### Finding the biaxial strain in the (001) plane that gives VCrNi8 (P4/m) the wanted strain normal to the plane

The task is to determine the biaxial strain in the (001) plane that brings the strain normal to the plane of VCrNi8 (P4/m) to 1.52 % ± 0.30 %, by calculations with PBEsol in the unnamed plane-wave code. Runs can be performed at -2.4, -1.2, +1.2 and +2.4 % and at no other settings.

Run one is made at +1.2 % and gives -1.46 %.

The current result is too low, and a crystal that is stretched in a plane usually gets thinner across it. This points to -2.4 % as the next setting. The run there gives 2.89 %.

By a linear estimate from the two most recent runs, the target lies at about -1.3 %. At -1.2 %, the nearest available setting, the result is 1.45 %.

This is within the tolerance, and the search ends.

The table gives every run in order of execution.

| strain (%) | normal strain (%) |
|---|---|
| 1.2 | -1.46 |
| -2.4 | 2.89 |
| -1.2 | 1.45 |